This page records a search for the volume per atom that brings the pressure of CdF2 (fluorite) to 0.0 GPa (tolerance 0.2 GPa), using revPBE+D4 in the unnamed plane-wave code. I have 13.035, 13.138, 13.412, 13.473 and 13.685 Å³ to choose from when setting up runs, and nothing in between.

I started at 13.412 Å³, which gives 2.0 GPa.

The result so far is too high. Since a smaller volume means a higher pressure, I moved to 13.473 Å³, which gives 1.5 GPa.

A straight line through the last two runs reaches the target at about 13.656 Å³. The nearest setting available is 13.685 Å³, which gives 0.0 GPa.

That is close enough to 0.0 GPa, so I ended the search here.